Target: a mean nearest-neighbour distance of 2.750 Å for HgS (rock salt), within 0.004 Å, to be reached by adjusting the pressure. Runs use PBE in GPAW 26.7.0. Runs are possible only at 0, 2, 4, 6 and 8 GPa.

At 0 GPa the result is 2.788 Å. Next run: 4 GPa, chosen because the value is too high and pressure usually brings the atoms closer together. It gives 2.740 Å. With the target between the values at 0 GPa and 4 GPa, the run at 2 GPa gives 2.762 Å. No available setting gives 2.750 Å within the tolerance. Between the neighbours 2 GPa and 4 GPa it would be reached at about 3.1 GPa, judging by a straight line through their results. Closest run: 4 GPa, 2.740 Å.

Full run list, in order:

```
pressure (GPa)  mean nearest-neighbour distance (Å)
0                                             2.788
4                                             2.740
2                                             2.762
```